## Finding the share of Ge replaced by Sn that gives Si3Ge (R3m) a wanted longitudinal speed of sound

We want the longitudinal speed of sound of Si3Ge (R3m) to be 5.9 km/s, within 0.1 km/s, and vary the share of Ge replaced by Sn to get there. The calculations use PET-OMat-S in UPET. Only the following settings can be run: 0, 33.3, 66.7 and 100 %.

We start at 33.3 % and obtain 6.7 km/s. That is higher than wanted, but from one run the direction is unclear. A run at 0 % gives 7.1 km/s. The linear estimate from the last two runs is about 100 %. The nearest setting that can be used is 100 %. It gives 5.9 km/s. That is close enough to the target 5.9 km/s, and the search ends after three runs.